This section describes a search among 13 crystals that contain antimony for a volume per atom of 24.7 Å³, within a tolerance of 0.3 Å³. Each candidate was calculated in turn with RPBE+D3 as implemented in VASP. Before the search, the mean atomic mass of each candidate was already available. It is listed below.

```
candidate           mean atomic mass (u)
GaInSb2 (P3m1)                     107.0
In6Sb3AsP2 (P31m)                   99.3
GaInSb2 (R3m)                      107.0
Ga2SbAs (P-4m2)                     84.0
In2SbP (P3m1)                       95.6
In3SbAsP (Cm)                       95.4
In6Sb3As2P (P31m)                  102.9
Ag3Bi2SbS6 (P-3m1)                  88.0
InAlSb2 (R3m)                       96.3
InAlSb2 (P-4m2)                     96.3
In4SbAs3 (P3m1)                    100.7
Ga4SbAs3 (P3m1)                     78.2
Al4SbAs3 (P3m1)                     56.8
```

In earlier results for crystals that contain antimony, the mean atomic mass and the volume per atom mostly rise together, so that a higher mean atomic mass goes with a larger volume per atom. We use this to pick candidates. A first calculation for In3SbAsP gives 30.3 Å³. This is above the target, so we turned to Ga2SbAs, whose mean atomic mass of 84.0 u is lower. Its result is 26.5 Å³. Fitting a straight line to the last two results gives a mean atomic mass of about 78.6 u for the target. The next candidate is Ga4SbAs3 (78.2 u), the nearest one remaining, which gives 25.0 Å³. This crystal therefore meets the requirement, and no further candidates need to be calculated.